Runs with PBEsol in VASP 6.6.1 are used to find the strain along [100] under uniaxial stress at which Ti3Al8Mo (Imm2) has a mean nearest-neighbour distance of 2.6824 Å, to within 0.0009 Å. Calculations are available only at the following settings: -3, -2, -1 and 0 %.

At 0 %, the first run yields 2.6868 Å. Because stretching a crystal usually moves its atoms apart, a value that is too high points the search towards −1 %, where the result is 2.6819 Å.

The result agrees with the target of 2.6824 Å within the tolerance, so the search stops here. Interpolated between the runs, the setting for exactly 2.6824 Å is about −0.90 %.